To identify the pressure giving a lattice parameter a of 4.015 Å (tolerance 0.005 Å) for AlIn2AsP2 (P3m1), we performed r2SCAN calculations in GPAW 26.7.0 at several settings. Runs are available at 0, 1.5, 3 and 6 GPa and at no other settings.

A calculation at 0 GPa gives a value of 4.114 Å. The value obtained so far is too high. Since pressure usually shortens the lattice parameters, the next run was made at 3 GPa, which gives 4.060 Å. The last two values, joined by a straight line, point to about 5.5 GPa. Since 6 GPa is the closest available setting, it was used next and gives 4.014 Å. With the target of 4.015 Å now matched within the tolerance, the search ends after three runs.

All runs described above are summarised below, in the order in which they were performed.

| pressure (GPa) | a (Å) |
|---|---|
| 0 | 4.114 |
| 3 | 4.060 |
| 6 | 4.014 |